Target: a Debye temperature of 184 K for PbTe (rock salt), within 1 K. Setting varied: share of Pb replaced by Sn. Method: PBE in VASP. For this question, the choice is limited to 0, 25, 50 and 75 %, since those are the only settings at which runs are possible.

The first run, at 75 %, gives 205 K. Starting from an extreme setting, the first result was too high. Settings on that side are exhausted by definition, so we move inward to 25 %. The result there is 185 K. That meets the target within the tolerance, which ends the search after two runs.